Among 10 crystals that contain magnesium, which has a band gap of 1.838 eV? We accept a deviation of 0.200 eV. The band gap comes from PW91 calculations in GPAW, one candidate at a time. Before these calculations, each structure was relaxed with PBEsol. The mean atomic mass of every candidate is known in advance. It is listed below.

| candidate | mean atomic mass (u) |
|---|---|
| MgZnGeSnO6 (R3) | 37.70 |
| BaMg2Sb2 (P4/nmm) | 85.89 |
| MgMoO3 (Cmcm) | 33.65 |
| CsMgCl3 (R-3m) | 52.71 |
| Mg4SiSnO8 (C2/m) | 26.57 |
| MgZrAl2O6 (Imm2) | 26.55 |
| MgCd3O4 (P-43m) | 53.19 |
| Li2MgC2O6 (R-3) | 14.38 |
| MgZnCd2O4 (Amm2) | 47.31 |
| Mg5Zn5AgAu (Pm) | 62.77 |

Earlier results for crystals that contain magnesium link the two properties: a higher mean atomic mass usually means a smaller band gap. We use this to choose.

The first candidate is Mg5Zn5AgAu. Its band gap comes out as 0.000 eV.

That is too low. So we take a crystal with a lower mean atomic mass: MgZnCd2O4, at 47.31 u. It gives 0.461 eV.

Since the value is too low, the next candidate has a lower mean atomic mass. That is MgZnGeSnO6, with 37.70 u. Its result is 2.439 eV.

No crystal was found. Judging by the results and the search rule, the wanted mean atomic mass lies between 37.70 u and 47.31 u. Every untried candidate falls outside this window. The nearest value came from MgZnGeSnO6, with 2.439 eV.